## Search for a target mean nearest-neighbour distance among crystals of space group R3m that contain sulfur

Which of 13 crystals of space group R3m that contain sulfur comes to a mean nearest-neighbour distance of 2.27 Å, within 0.02 Å, was determined through successive MACE-MPA-0+D3(BJ) calculations in MACE 0.3.16, one candidate per run. For all candidates, the mean atomic mass is known beforehand, as shown below.

<table>
<tr><th>candidate</th><th>mean atomic mass (u)</th></tr>
<tr><td>Mo4Se7S</td><td>81</td></tr>
<tr><td>Cd3Hg2SeS4</td><td>95</td></tr>
<tr><td>Sb2TeSeS</td><td>96</td></tr>
<tr><td>InS</td><td>73</td></tr>
<tr><td>ZnGa2S4</td><td>48</td></tr>
<tr><td>MgCdSeS</td><td>62</td></tr>
<tr><td>Sn4TeSeS6</td><td>73</td></tr>
<tr><td>CdHgS2</td><td>94</td></tr>
<tr><td>CdZnS2</td><td>60</td></tr>
<tr><td>CSO</td><td>20</td></tr>
<tr><td>ZnHgSeS</td><td>94</td></tr>
<tr><td>In4TeSe2S</td><td>97</td></tr>
<tr><td>CdPbSeS</td><td>108</td></tr>
</table>

Earlier results for crystals of space group R3m that contain sulfur show that those with a higher mean atomic mass mostly have a larger mean nearest-neighbour distance, and this trend guided the choice.

1. The search begins with Cd3Hg2SeS4, which gives 2.56 Å.
2. As the value is above the target, InS is chosen next for its lower mean atomic mass of 73 u, and it gives 2.53 Å.
3. Since the value exceeds the target, the next candidate is CdZnS2, whose mean atomic mass is lower at 60 u. Its result is 2.38 Å.
4. A linear estimate from the two latest results places the target near a mean atomic mass of 50 u. The nearest remaining crystal is ZnGa2S4 (48 u), which yields 2.31 Å.
5. Too high a value calls for a lower mean atomic mass, so CSO, with 20 u, follows and gives 1.30 Å.

The search ended without a match. Taken together, the results and the rule that guided the search place the sought crystal at a mean atomic mass between 20 u and 48 u, yet none of the remaining candidates falls within that interval. The closest value obtained was that of ZnGa2S4, at 2.31 Å.